One at a time, 12 films that contain chlorine are calculated with r2SCAN in the unnamed code until one gives an ionisation energy of 7.05 eV within 0.10 eV.

Earlier calculations give the band gap of each candidate, as listed below.

```json
[
  {"candidate": "InCl(001)", "crystal structure": "Cmcm", "film": "6.8 Å", "band gap (eV)": 2.31},
  {"candidate": "CuCl(110)", "crystal structure": "zinc blende", "film": "7.5 Å", "band gap (eV)": 1.96},
  {"candidate": "NaLi2Sc3N3Cl3(010)", "crystal structure": "Cm", "film": "10.0 Å", "band gap (eV)": 2.80},
  {"candidate": "LiCl(110)", "crystal structure": "rock salt", "film": "19.7 Å", "band gap (eV)": 5.95},
  {"candidate": "BaCl2(10-10)", "crystal structure": "P-62m", "film": "13.8 Å", "band gap (eV)": 5.30},
  {"candidate": "Li5NCl2(11-20)", "crystal structure": "R-3m", "film": "5.4 Å", "band gap (eV)": 1.98},
  {"candidate": "K3Na2Cl5(110)", "crystal structure": "–", "film": "11 Å, Na at the surface", "band gap (eV)": 4.68},
  {"candidate": "SmClO(100)", "crystal structure": "P4/nmm", "film": "3.9 Å", "band gap (eV)": 0.97},
  {"candidate": "Cs4TlCl5(110)", "crystal structure": "I4", "film": "7.6 Å", "band gap (eV)": 4.48},
  {"candidate": "AgCl(001)", "crystal structure": "rock salt", "film": "16.6 Å", "band gap (eV)": 1.57},
  {"candidate": "CaClF(11-20)", "crystal structure": "P6_3/mmc", "film": "7.9 Å", "band gap (eV)": 6.16},
  {"candidate": "Sr3Hg2PbCl12(11-20)", "crystal structure": "–", "film": "8 Å, Hg at the surface", "band gap (eV)": 2.72}
]
```

The choice of candidates relies on a trend from earlier results for films that contain chlorine: a larger band gap mostly goes with a higher ionisation energy.

Starting with K3Na2Cl5(110) yields 6.61 eV. Since the value is too low, LiCl(110) is tried next, having a larger band gap of 5.95 eV. It yields 7.03 eV. Since this agrees with the target of 7.05 eV, the search ends with this crystal.